The task is to find, among 11 crystals that contain cobalt, a crystal with a volume per atom of 12.8 Å³, within 0.1 Å³. Each candidate is calculated in turn with PBEsol in the unnamed code.

Below, each candidate is listed with its mean atomic mass, which we already know.

```
candidate            mean atomic mass (u)
Co3Pd2Si3Ge2 (Cmmm)                 61.92
Co10NiPd5 (Pm)                      73.76
Mn2FeCo2Ni7 (Pm)                    57.87
FeCo (Imma)                         57.39
TiCo6Mo (P-6m2)                     62.18
FeCo2Ni (Pmmm)                      58.10
AlInFe2Co4 (R-3m)                   61.15
Al2InFe3Co6 (Immm)                  57.49
CrCo2Pd3O6 (C2/m)                   48.76
VCo4Ni3Si4 (Pm)                     47.92
TiCo2Sn (Heusler)                   71.11
```

Earlier results for crystals that contain cobalt show that those with a higher mean atomic mass mostly have a larger volume per atom. We use this to guide the choice.

1. We start with Co3Pd2Si3Ge2, whose volume per atom comes out as 13.2 Å³.
2. We need to come down, so we try a lower mean atomic mass: FeCo2Ni at 58.10 u, which gives 10.6 Å³.
3. Linear estimate from the last two results: a mean atomic mass of about 61.33 u. The nearest remaining candidate is AlInFe2Co4, with 61.15 u, and it gives 11.9 Å³.

After three runs, the search ends without a match. Judging by the results so far and the rule that guided the search, the crystal we want should have a mean atomic mass between 61.15 u and 61.92 u, but none of the untried candidates falls in that range. The closest result came from Co3Pd2Si3Ge2, at 13.2 Å³.